Aim: find the pressure at which MgO (rock salt) has a density of 3.652 g/cm³, within 0.005 g/cm³. The runs use r2SCAN+D4 in VASP. Runs can only be done at 0, 1.5, 3 and 4.5 GPa. Nothing in between is available.

First run at 4.5 GPa: 3.744 g/cm³.

Current result too high. Physically, pressure raises the density. That points towards 3 GPa, which returns 3.715 g/cm³.

The last two runs, joined by a straight line, point to roughly -0.3 GPa. Running at 0 GPa, the nearest available, gives 3.653 g/cm³.

That is within the tolerance of the target, so the search stops here after three runs.